### Matching a target density of states near the Fermi level within a set of crystals that contain nitrogen

We have 10 crystals that contain nitrogen and want the one with a density of states near the Fermi level of 0.628 states/eV per atom, allowing 0.020 states/eV per atom. The density of states near the Fermi level is calculated with PBE in VASP 6.6.1 for one candidate at a time. The table below lists the volume per atom for each candidate, taken from earlier calculations.

<table>
<tr><th>candidate</th><th>structure</th><th>volume per atom (Å³)</th></tr>
<tr><td>NbCrN2</td><td>P-6m2</td><td>9.66</td></tr>
<tr><td>Hf4Cr2CN</td><td>P-3m1</td><td>15.51</td></tr>
<tr><td>Hf4CN3</td><td>Cmmm</td><td>11.89</td></tr>
<tr><td>ZrMoN2</td><td>R-3m</td><td>11.10</td></tr>
<tr><td>In3As2N</td><td>P3m1</td><td>24.79</td></tr>
<tr><td>Hf3V2N5</td><td>R-3m</td><td>10.59</td></tr>
<tr><td>Ta2CN</td><td>P4/nmm</td><td>11.04</td></tr>
<tr><td>Hf2TiC2N</td><td>P3m1</td><td>11.57</td></tr>
<tr><td>Zr3TiN4</td><td>Cmmm</td><td>11.56</td></tr>
<tr><td>Ti3InN4</td><td>Pm-3m</td><td>10.54</td></tr>
</table>

Earlier results tell us something useful here: among crystals that contain nitrogen, the density of states near the Fermi level is mostly lower when the volume per atom is larger. The choice of candidates follows this trend.

Our first run is for Hf4CN3, which gives 0.271 states/eV per atom. Since we are below the target, we move to a smaller volume per atom and try NbCrN2, with a volume per atom of 9.66 Å³. This gives 0.629 states/eV per atom. That is close enough to the target of 0.628 states/eV per atom, so the search ends with this crystal after two runs.